# Tuning the volume per atom of Al6NiCu2Ru3 (Cmmm) by strain along [010] under uniaxial stress

Which strain along [010] under uniaxial stress gives Al6NiCu2Ru3 (Cmmm) a volume per atom of 12.86 Å³, within 0.01 Å³? Runs with r2SCAN in VASP 6.6.1 are used to find it. Runs are available only at -3.6, -2.4, -1.2 and 0 %.

The search starts at 0 %. The result is 12.94 Å³.

The last result was too high. The next setting was chosen on the side indicated by a known effect. That effect is that stretching a crystal usually gives it more volume. With −2.4 %, the value is 12.78 Å³.

A straight line through the last two results meets the target near −1.2 %. The run at −1.2 % gives 12.86 Å³.

No further runs are needed. The tolerance is met.